### Worked example: searching crystals of two elements for a given volume per atom

We are given 10 crystals of two elements and need one with a volume per atom of 24.14 Å³, to within 0.50 Å³. Candidates are calculated one by one using optPBE-vdW in VASP 6.6.1.

The mean atomic mass of each candidate is already known and listed below.

| candidate | structure | mean atomic mass (u) |
|---|---|---|
| GaP | zinc blende | 50 |
| InPd | CsCl type | 111 |
| HgS | zinc blende | 116 |
| CdS | wurtzite | 72 |
| HgTe | zinc blende | 164 |
| TaS2 | CdI2 type | 82 |
| ScF3 | ReO3 type | 25 |
| MgO2 | Pa-3 | 19 |
| GaP | wurtzite | 50 |
| InAs | wurtzite | 95 |

Earlier results for crystals of two elements show that those with a higher mean atomic mass mostly have a larger volume per atom. This guides the choice of the next candidate.

1. To start, we take InPd, which gives 18.29 Å³.
2. Too low, then. Next is HgTe, whose mean atomic mass of 164 u is higher, and it yields 37.39 Å³.
3. From a linear estimate, the target corresponds to a mean atomic mass near 127 u. The closest remaining crystal is HgS, at 116 u, and its result is 27.44 Å³.

After three runs, the search stops. Given the results and the guiding rule, the wanted crystal should have a mean atomic mass between 111 u and 116 u, yet no candidate still untried lies in that range. Of all the crystals computed, HgS came closest, with 27.44 Å³.